## Determination of the biaxial strain in the (0001) plane at which Te (P3_121) attains a specified strain normal to the plane

Calculations with PBEsol+D3 in SIESTA are used to establish the biaxial strain in the (0001) plane that gives Te (P3_121) a strain normal to the plane of 1.6 %, to within 0.3 %. Only the settings -3, -1.5, +1.5 and +3 % can be used for runs.

Starting at −3 %, the calculation yields 2.6 %. A value that is too high has been obtained up to this point. Given that a crystal that is stretched in a plane usually gets thinner across it, the next run is made at +1.5 %. The result is −1.2 %.

A linear estimate from the last two results places the target near −1.8 %. The closest setting available is −1.5 %, which yields 1.4 %. With this result inside the tolerance, the search is complete after three runs.